Adjusting the pressure to set the density of Al6CuPt (P4/mmm)

To determine at which pressure the density of Al6CuPt (P4/mmm) comes to 6.040 g/cm³ (within 0.030 g/cm³), we performed a series of PET-OMat-S calculations with UPET 0.3.1. Runs can be carried out only at 0, 3, 6 and 12 GPa, with no intermediate settings.

The first run, at 0 GPa, gives 5.716 g/cm³. So far the value is too low. It is known that pressure raises the density, and the search therefore continues with 3 GPa, for which we obtain 5.890 g/cm³. The linear estimate based on the last two runs is about 5.6 GPa, and the closest setting that can be used, 6 GPa, gives 6.049 g/cm³. This agrees with the target of 6.040 g/cm³ within the tolerance, and the search therefore ends here.